Among 11 crystals that contain vanadium, we look for one with a formation energy of -0.63 eV/atom, within 0.02 eV/atom. We calculate candidates one by one with PBE in VASP 6.6.1.

We already know the mean atomic mass of every candidate, as the table shows.

| candidate | mean atomic mass (u) |
|---|---|
| TiVMn (Imma) | 51 |
| TiVP (Pnma) | 43 |
| VS2 (I-42d) | 38 |
| V2Mn2P2C (P-62m) | 41 |
| HfV (CsCl type) | 115 |
| V12In3Co8C6 (Fm-3m) | 52 |
| VIn2AgP7 (P2_1/m) | 55 |
| VFe5Ge2Sn2 (Cm) | 71 |
| VCo3Rh3As4 (P-6m2) | 76 |
| Ta2V3Si3 (Ibam) | 75 |
| VGa2NiMo (Cmce) | 69 |

The choice follows a trend seen in earlier results for crystals that contain vanadium. Those with a higher mean atomic mass mostly have a higher formation energy. The first candidate is VFe5Ge2Sn2. It gives -0.05 eV/atom. That is too high, so we turn to a crystal with a lower mean atomic mass: VS2, with 38 u. It gives -0.62 eV/atom. With this crystal the search is complete after two runs, since it is the one we are looking for.